We searched 13 crystals of four elements for one with a density of 3.906 g/cm³, within 0.200 g/cm³, computing the density of each candidate in turn with MACE-MPA-0 in MACE. Below, each candidate is shown with its known mean atomic mass.

| candidate | structure | mean atomic mass (u) |
|---|---|---|
| Sc2GaPt8Sb | R3m | 154 |
| Al3Ga2As3P2 | Cm | 51 |
| Li2ScSbS4 | C2/m | 39 |
| Nb3Co3Si2Ge | P-6 | 65 |
| BaSi3GeO9 | P-6c2 | 31 |
| TaNb5Co4Cu2 | I4/mmm | 84 |
| Ta2Ni3Ru2Si8 | R3m | 64 |
| HfSi3Ge2N8 | C2 | 37 |
| Lu2ScTiO6 | I4/m | 54 |
| Sr2RuMoO6 | I4/m | 47 |
| Mn2NiPdSb2 | R3m | 86 |
| SrHfAl2O6 | R32 | 42 |
| CdPb2TeSe2 | Imm2 | 135 |

For crystals of four elements, earlier results show a higher density mostly where the mean atomic mass is higher, so this trend guides the search. Starting with HfSi3Ge2N8, we obtain 5.501 g/cm³. The value is above the target, and the next candidate therefore has a lower mean atomic mass. For BaSi3GeO9, with 31 u, the result is 3.891 g/cm³. That is close enough to the target, 3.906 g/cm³, and the search ends with this crystal after two runs.